# Debye temperature across crystals that contain silicon: finding a suitable candidate

Using MACE-MPA-0 in MACE, we calculate the Debye temperature of 11 crystals that contain silicon one by one until we find a value within 7.00 K of 421.14 K.

The mean atomic mass is already known for every candidate and is listed below.

```
candidate             mean atomic mass (u)
CoPtSi2 (Pmn2_1)                        78
RuWSi (half-Heusler)                   104
ZrHfCo3NiSi4 (P2)                       62
Si11Ge (P3m1)                           32
CoNi4Si10 (C2/m)                        38
Co3Ni2Si10 (I4/mmm)                     38
MnAlNiSi (F-43m)                        42
YInSi2O7 (C2)                           34
Mo3Si4Ge2 (Fmm2)                        61
PdPt3Si2Ge2 (Pm)                       112
ZrHfNb2Si8 (Imm2)                       57
```

For crystals that contain silicon, previous results indicate that the Debye temperature mostly falls as the mean atomic mass rises: a higher mean atomic mass tends to mean a lower Debye temperature. The choice of candidate follows this trend.

The first candidate is RuWSi, and its Debye temperature comes out at 361.77 K. To bring the value up toward the target, we try a lower mean atomic mass. CoPtSi2, at 78 u, gives 419.51 K. That result is within the tolerance, so this crystal is the one sought.